# Finding the pressure at which BaFe2P2 (I4/mmm) reaches a given density

The question was which pressure gave BaFe2P2 (I4/mmm) a density of 6.568 g/cm³, within 0.030 g/cm³. It was answered with calculations using PBEsol in VASP 6.6.1. The set of settings at which runs could be made was restricted to 0, 2.5, 5 and 10 GPa.

Starting at 0 GPa, the calculated value was 6.007 g/cm³. At this point the result was too low. It is known that pressure raises the density. The search therefore moved to 5 GPa, which gave 6.297 g/cm³. Following a straight line through the last two points, the target was expected at about 9.7 GPa. The next run, at 10 GPa, gave 6.554 g/cm³. This met the tolerance, and no further runs were needed. In total, three runs were made.